## Matching a target refractive index within a set of crystals of space group R3

The task is to find, among 11 crystals of space group R3, a crystal with a refractive index of 2.65, within 0.03. Each candidate is calculated in turn with PBE in the unnamed plane-wave code.

From earlier calculations we already know the minimum direct gap of each candidate:

| candidate | minimum direct gap (eV) |
|---|---|
| Li2ZrTeO6 | 3.19 |
| Sc3Al2GaN6 | 2.74 |
| Sc3GaIn2N6 | 1.58 |
| Al3GaS6 | 2.07 |
| AlB2N3 | 5.21 |
| Li3SI | 3.55 |
| AlGa2N3 | 2.41 |
| Y2Sc3GaN6 | 2.09 |
| Sc2AlN3 | 2.34 |
| K3SI | 1.79 |
| Mg2ZrTiS6 | 1.39 |

Earlier results for crystals of space group R3 show that those with a larger minimum direct gap mostly have a lower refractive index. We use this to guide the choice. First up is Sc3Al2GaN6. Its refractive index is 2.47. That is too low, so the next candidate should have a smaller minimum direct gap: Sc2AlN3, with 2.34 eV. It gives 2.55. Linear estimate from the last two results: a minimum direct gap of about 1.84 eV. The nearest remaining candidate is K3SI, with 1.79 eV, and it gives 1.69. Against expectation, K3SI ends up further from the target. The minimum direct gap is only part of the picture, and the search continues. With the result below the target, the next choice is Mg2ZrTiS6, which has a smaller minimum direct gap of 1.39 eV. Its result is 3.13. From a straight line through the last two points, the target should sit at a minimum direct gap of about 1.52 eV. Sc3GaIn2N6, at 1.58 eV, is the closest one left and gives 2.63. That lies close enough to 2.65, so this is the crystal the search was meant to find.